**Matching a wanted mean nearest-neighbour distance among crystals of space group R3m**

To find which of 13 crystals of space group R3m reaches a mean nearest-neighbour distance of 1.8111 Å, to within 0.0400 Å, the candidates go through LDA calculations in SIESTA one at a time. For each candidate, the table below gives its mean atomic mass, which is known beforehand.

| candidate | mean atomic mass (u) |
|---|---|
| Cd2SnPb2S5 | 91.8 |
| MgZn2In2O6 | 43.7 |
| TiBiO3 | 61.0 |
| Bi3Sb5 | 154.5 |
| TaSiC2 | 58.3 |
| InSbTe3 | 123.9 |
| Ti2Si3C5 | 24.0 |
| Ga4InAs2N3 | 58.6 |
| Ga5As4N | 66.2 |
| ZrTiC | 50.4 |
| CdSnTeS | 97.7 |
| ScSbTe2Se | 100.2 |
| MoSe2 | 84.6 |

Among crystals of space group R3m, a higher mean atomic mass has mostly gone with a larger mean nearest-neighbour distance in earlier results, and the search uses this to pick candidates.

For MoSe2, the first candidate, the result is 2.5281 Å. That is too high, so the next candidate should have a lower mean atomic mass: Ti2Si3C5, at 24.0 u. It gives 1.8017 Å. That matches the target of 1.8111 Å within the tolerance, so the search ends with this crystal.